This section searches for the biaxial strain in the (0001) plane at which W2TeSe3 (P3m1) has a density of 8.961 g/cm³, within 0.010 g/cm³. The runs use optB88-vdW in CP2K 2026.2. Results are available for -0.5, 0, +0.5 and +1 %, and nowhere in between.

The first run, at +0.5 %, gives 8.821 g/cm³.

It is known that stretching a crystal usually lowers its density. With the current value too low, the next setting is -0.5 %, and it gives 8.956 g/cm³. With the target of 8.961 g/cm³ met within the tolerance, the search ends.